The question here is at which biaxial strain in the (001) plane the volume per atom of Li8S3O (Pm-3m) reaches 13.59 Å³, within 0.02 Å³. We answer it with PBEsol calculations in VASP 6.6.1. Runs can be done at 0, +0.75, +1.5 and +2.25 %, but not at any setting in between or beyond.

At 0 %, the first result is 13.27 Å³.

Physics helps here: stretching a crystal usually gives it more volume. As the current value is too low, we move to +0.75 %. The result is 13.43 Å³.

A straight line through the last two runs reaches the target at about +1.50 %. The nearest available setting is +1.5 %, which gives 13.60 Å³.

This result is close enough, so no further runs are needed.